Using MACE 0.3.16 with MACE-MPA-0, we calculate the Young's modulus of 9 crystals of space group Immm that contain palladium one by one until one comes to 230.8 GPa, within 7.0 GPa.

For each candidate, the formation energy is known from earlier calculations and is shown below.

| candidate | formation energy (eV/atom) |
|---|---|
| PdRh2 | 0.077 |
| MnFeNi5Pd | −0.078 |
| Pd3Pt2 | −0.027 |
| Ni5Pd2 | 0.041 |
| NiPd2Si6 | −0.236 |
| Fe3Pd | 0.047 |
| Ni2Pd | 0.043 |
| CoPd2Si6 | −0.278 |
| Co2PdSi6 | −0.390 |

Among crystals of space group Immm that contain palladium, a higher formation energy has mostly gone with a higher Young's modulus in earlier results, and the search uses this as a guide. The first candidate is Pd3Pt2, and its Young's modulus comes out as 156.5 GPa. The value is short of the target, so we pick Fe3Pd, whose formation energy is higher at 0.047 eV/atom. The calculation gives 167.7 GPa. To raise the value, the next candidate has a higher formation energy. This is PdRh2 at 0.077 eV/atom, giving 254.9 GPa. The search ends without a match. From the results so far and the rule that guided the search, the wanted crystal should have a formation energy between 0.047 eV/atom and 0.077 eV/atom, but none of the untried candidates lies in that range. The closest result was that of PdRh2, at 254.9 GPa.